The task is to pick, from 11 crystals that contain barium, the one whose elastic constant C12 is 50.2 GPa within 3.0 GPa. We work through the candidates one by one, using PBE in VASP.

Earlier calculations give the formation energy for every candidate, as shown in the following table.

```
candidate           formation energy (eV/atom)
BaAgBi (P6_3/mmc)                        -0.68
BaGaAgF6 (P312)                          -2.69
BaSrHf2O6 (P4/mmm)                       -3.38
BaSrZr2O6 (P4/mmm)                       -3.28
Ba2TiPbO6 (Fm-3m)                        -2.38
Ba2ZrNbO6 (Fm-3m)                        -3.09
Ba2YbSbO6 (Fm-3m)                        -2.71
BaSrNb2O6 (Fm-3m)                        -2.85
BaNb2PbO6 (Fm-3m)                        -2.45
BaPbSO6 (F-43m)                          -1.08
BaCd2TeC (P3m1)                           0.03
```

Among crystals that contain barium, earlier results show that the elastic constant C12 is mostly lower when the formation energy is higher. This guides our choice of candidate.

To begin, we take BaGaAgF6, which gives 54.5 GPa.

We are above the target, so we go to BaNb2PbO6, whose formation energy of -2.45 eV/atom is higher. This gives 106.1 GPa.

This is a reminder that a rule of thumb can fail: BaNb2PbO6 took us further from the target. The formation energy is not the only factor, so we keep searching. To bring the value down toward the target, we try BaCd2TeC, with a higher formation energy of 0.03 eV/atom. The result is 33.2 GPa.

From a linear estimate through the last two points, the target lay near a formation energy of -0.55 eV/atom. The nearest candidate left was BaAgBi, with -0.68 eV/atom. Its result was 29.1 GPa.

For BaAgBi the value went the wrong way, which the rule of thumb did not predict. This shows the formation energy is only part of the story, and the search continues. We are below the target, so we go to BaPbSO6, whose formation energy of -1.08 eV/atom is lower. This gives 51.2 GPa.

This is within the tolerance of the target, so this crystal is the one we were looking for.